### Identifying a crystal with a target estimated Vickers hardness among crystals that contain silicon

The task was to identify which of 12 crystals that contain silicon has an estimated Vickers hardness of 3.86 GPa within 0.10 GPa. The estimated Vickers hardness was computed successively for individual candidates with SevenNet-0 in SevenNet 0.13.0.

The bulk modulus of each candidate, known from earlier calculations, is listed in the following table.

```
candidate   structure  bulk modulus (GPa)
Si5Sn2C         P-42m                  75
Si4Ge3Sn3        Imm2                  57
Si3Ge2SnN8         C2                 204
Si5Ge6Sn         Pmm2                  67
Si4GeSn3           R3                  53
Si5Sn3             R3                  48
Si4Ge5Sn           Cm                  65
Si9C              I-4                  92
Si7Ge4Sn           Cm                  69
SiGe9             R3m                  49
Si4GeSn2          R3m                  59
SiSn3           P-4m2                  48
```

The choice of candidates was guided by earlier results for crystals that contain silicon, in which a higher bulk modulus mostly goes with a higher estimated Vickers hardness.

We began with Si4Ge5Sn, for which the estimated Vickers hardness is 3.64 GPa. With the value below the target, the search moved to Si7Ge4Sn, a crystal with a higher bulk modulus (69 GPa), which gives 4.74 GPa. To lower the result, we selected a crystal with a lower bulk modulus: Si5Ge6Sn, at 67 GPa. Its calculation yields 3.84 GPa. As this value matches the target within the tolerance, the search ends with this crystal, after three runs in total.